We seek the biaxial strain in the (0001) plane at which Be (hcp) attains a density of 1.877 g/cm³, within 0.004 g/cm³, using PBEsol calculations in VASP. Calculations are, however, available only at -0.8, 0, +0.8 and +1.6 %, so the answer must be drawn from these settings alone.

Starting at 0 %, one obtains 1.905 g/cm³. +0.8 % is the setting taken next. The reasoning is straightforward: the value is at present too high, and stretching a crystal usually lowers its density. At +0.8 % the calculation gives 1.875 g/cm³. This falls within the tolerance, and the search concludes after two runs.